**Selecting among crystals of four elements by band gap**

The goal is a band gap of 2.83 eV, within 0.06 eV, and the candidates are 12 crystals of four elements. Calculations with B3LYP in VASP are done for one candidate at a time. The structures used here come from an earlier relaxation with HSE06. The table below lists the mean atomic mass of each candidate, which is already known.

| candidate | mean atomic mass (u) |
|---|---|
| CuBSeS (P-4) | 46 |
| MgZnPbSe3 (P3m1) | 89 |
| ZnBePbSe3 (P3m1) | 86 |
| ZnSnPbSe3 (P3m1) | 105 |
| CuBSeS (I2_12_12_1) | 46 |
| Al4GaAs3P2 (Imm2) | 46 |
| In6Te2SeS12 (I4/m) | 67 |
| ZnAg2SiTe4 (I-4) | 102 |
| MgAg2SiTe4 (I-4) | 97 |
| Ba2LaRuO6 (R-3) | 61 |
| Al4GaSb3P2 (Imm2) | 60 |
| In6TeSe2S12 (I4/m) | 65 |

Since earlier results for crystals of four elements mostly pair a higher mean atomic mass with a smaller band gap, the mean atomic mass of each candidate serves as a guide to its band gap. Starting with MgZnPbSe3, the calculated band gap is 2.25 eV. The result is below the target. We therefore move to a crystal with a lower mean atomic mass, namely In6Te2SeS12 (67 u), which gives 2.82 eV. The result lies within the tolerance, which makes this the crystal the search set out to find.